Selecting from crystals of three elements on the basis of lattice thermal conductivity at 300 K

From a pool of 10 crystals of three elements, one candidate at a time is calculated with PBEsol in VASP, with the goal of finding a lattice thermal conductivity at 300 K of 40.41 W/(m K) to within 2.00 W/(m K). Earlier calculations provide the transverse speed of sound for every candidate, as summarised in the following table.

\begin{tabular}{lr}
\hline
candidate & transverse speed of sound (km/s) \\
\hline
Al5As3P2 (R3m) & 3.62 \\
ScIn2N3 (Immm) & 3.82 \\
Sr2CaTe3 (P-3m1) & 2.18 \\
GaAl3N4 (I-42m) & 5.37 \\
Mg3ZnSe4 (P-43m) & 2.14 \\
RbInTe2 (I4/mcm) & 1.41 \\
Cs2PtBr6 (Fm-3m) & 1.12 \\
Al4Sb3As (R3m) & 2.72 \\
Al3AsP2 (P3m1) & 3.92 \\
MgPb2Se3 (P-3m1) & 1.99 \\
\hline
\end{tabular}

Previous results for crystals of three elements reveal a positive correlation: those with a higher transverse speed of sound mostly exhibit a higher lattice thermal conductivity at 300 K. This informs the order of evaluation. The initial calculation, for Mg3ZnSe4, returns a lattice thermal conductivity at 300 K of 12.21 W/(m K). Since the result lies below the target, the next candidate should have a higher transverse speed of sound. The choice is Al5As3P2 (3.62 km/s), giving 41.17 W/(m K). The result agrees with 40.41 W/(m K) within the tolerance, so this crystal is the one sought.